Locating a wanted Young's modulus among crystals of four elements

Among 10 crystals of four elements, the search looks for a Young's modulus of 388.10 GPa, within 10.00 GPa. Each candidate receives its own calculation with PET-MAD-S 1.6 in UPET.

The following table gives the mean nearest-neighbour distance of each candidate from earlier calculations.

| candidate | structure | mean nearest-neighbour distance (Å) |
|---|---|---|
| TaNbGeSe | P1 | 2.616 |
| Ta2Nb2AsP3 | Cm | 2.540 |
| MgSnAsP | R3m | 2.552 |
| MgCd2C3N6 | C2/m | 1.498 |
| In2AuSn2Sb | R3m | 2.912 |
| HfNbW4C6 | P3m1 | 2.185 |
| K2Cd2SbP | P3m1 | 2.906 |
| Ca3Ag3AsP2 | P-6 | 2.779 |
| TiTaNbC3 | P3m1 | 2.203 |
| Al2GaSbAs2 | P3m1 | 2.493 |

Earlier results for crystals of four elements show that those with a larger mean nearest-neighbour distance mostly have a lower Young's modulus. This guides the choice of candidates.

A calculation for Ca3Ag3AsP2, the first candidate, gives a Young's modulus of 101.97 GPa.

Too low. A candidate with a smaller mean nearest-neighbour distance follows, namely TiTaNbC3 at 2.203 Å, and yields 393.99 GPa.

This crystal meets the target of 388.10 GPa, so no further candidate follows.